At what strain along [100] under uniaxial stress does VS (Pnma) reach a transverse strain of -0.689 %, within 0.070 %? I worked it out with PBEsol calculations in VASP. Keep in mind that I can only compute at -1.6, -0.8, +0.8 and +1.6 %.

I started at -0.8 % and got 0.345 %. So far the value is too high. We know that a crystal that is stretched in one direction usually shrinks across it, so the next setting I tried was +0.8 %. It gave -0.344 %. The straight line through the last two results hits the target around +1.60 %. The closest setting is +1.6 %, and that gives -0.689 %. This is close enough to -0.689 %, so no further runs were needed.